Among 14 crystals that contain sulfur, we look for a maximum instantaneous d-shell moment of 1.643 μB within 0.030 μB, computing each candidate with PBEsol+DMFT in w2dynamics. A relaxation with r2SCAN+D3(BJ) precedes these calculations and fixes the structures. The calculations assume a paramagnet at 600 K.

The table below lists the maximum lasting d-shell moment of each candidate from earlier calculations.

| candidate | structure | max. lasting moment of a d shell (μB) |
|---|---|---|
| NiS2 | CdI2 type | 0.1 |
| TiWSe2S2 | P3m1 | 0.1 |
| TiS2 | Pa-3 | 0.1 |
| NbS2 | Cmcm | 0.3 |
| Zr3TiSe4S4 | Cm | 0.0 |
| Nb2S3O | Pm | 0.2 |
| Nb2WS6 | P-6m2 | 0.2 |
| WMo3Se4S4 | Cm | 0.1 |
| NbSnS4 | P2/m | 0.2 |
| RuS4 | C2/c | 0.1 |
| WMo2S6 | P-6m2 | 0.0 |
| Ti2VTe2S4 | C2/m | 2.0 |
| VSb2S6 | R3 | 0.4 |
| Hf2VTe2S4 | C2/m | 1.8 |

For crystals that contain sulfur, earlier results link a larger maximum lasting d-shell moment with a larger maximum instantaneous d-shell moment in most cases. The next choice relies on this. Candidate one is RuS4, which yields 1.529 μB. This is too low, so we take a crystal with a larger maximum lasting d-shell moment next: NbS2, whose maximum lasting d-shell moment is 0.3 μB. It gives 1.689 μB. This is too high, so we take a crystal with a smaller maximum lasting d-shell moment next: Nb2S3O, whose maximum lasting d-shell moment is 0.2 μB. It gives 1.654 μB. The value meets the target of 1.643 μB within the tolerance, so this crystal is the one we want.